We search 9 crystals of three elements for a heat capacity at 300 K of 21.3 J/(K·mol of atoms) within 0.1 J/(K·mol of atoms). The heat capacity at 300 K of each candidate is calculated separately with PBEsol in Quantum ESPRESSO.

The mean atomic mass is available for all candidates and appears in the following table.

<table>
<tr><th>candidate</th><th>structure</th><th>mean atomic mass (u)</th></tr>
<tr><td>Mg4SiGe</td><td>P4/mmm</td><td>33</td></tr>
<tr><td>Y3ScS4</td><td>Pm-3m</td><td>55</td></tr>
<tr><td>Sc3TlB</td><td>Pm-3m</td><td>70</td></tr>
<tr><td>GaAlP2</td><td>P3m1</td><td>40</td></tr>
<tr><td>CdSO4</td><td>I-4</td><td>35</td></tr>
<tr><td>KNbS2</td><td>P6_3/mmc</td><td>49</td></tr>
<tr><td>Sr4TeS3</td><td>Pm-3m</td><td>72</td></tr>
<tr><td>Ti4Al3Cu</td><td>I4/mmm</td><td>42</td></tr>
<tr><td>MgPdSb</td><td>half-Heusler</td><td>84</td></tr>
</table>

Among crystals of three elements, a higher mean atomic mass mostly goes with a higher heat capacity at 300 K. This is known from earlier results. We use it to choose the next candidate.

The search starts with KNbS2, which gives 22.4 J/(K·mol of atoms). Since the value is too high, GaAlP2 is taken next for its lower mean atomic mass of 40 u. The result is 21.3 J/(K·mol of atoms). The result agrees with the target of 21.3 J/(K·mol of atoms) within the tolerance. This crystal is the one looked for.